Among 10 crystals of four elements, which one has a formation energy of -0.465 eV/atom? The tolerance is 0.090 eV/atom. Candidates are calculated one after another with MACE-MPA-0+D3(BJ) in MACE. Each candidate's mean atomic mass is already known. The table below shows these values.

| candidate | structure | mean atomic mass (u) |
|---|---|---|
| Sb4Te2SeS3 | Pm | 91.74 |
| Na2TaNbO6 | C2 | 41.58 |
| Cd8Te6SeS | Pmm2 | 110.99 |
| LaNbPb2O6 | Amm2 | 74.22 |
| PtSnSe2S2 | Pm | 89.31 |
| K3Ca2SbO6 | Fddd | 34.60 |
| BeCd2HgS4 | Pmm2 | 70.33 |
| Al2GaBSb4 | Pm | 77.69 |
| ZrTi2Pb3O9 | Pm | 63.50 |
| MgZn2CdO4 | Pm | 41.43 |

Among crystals of four elements, a higher mean atomic mass mostly goes with a higher formation energy. The search uses this rule to choose the next candidate.

Candidate one is MgZn2CdO4. Its calculated formation energy is -1.770 eV/atom.

The value is below the target. The next candidate needs a higher mean atomic mass. BeCd2HgS4 has 70.33 u and gives -0.625 eV/atom.

The target is estimated at a mean atomic mass of about 74.37 u by a straight line through the last two points, and LaNbPb2O6, with 74.22 u, is the closest remaining choice. It gives -2.352 eV/atom.

LaNbPb2O6 does not follow the rule of thumb. Its result lies further from the target, so other factors besides mean atomic mass matter. As the result falls short of the target, the next candidate has a higher mean atomic mass. Cd8Te6SeS (110.99 u) yields -0.413 eV/atom.

This crystal fulfils the target of -0.465 eV/atom. The search is complete.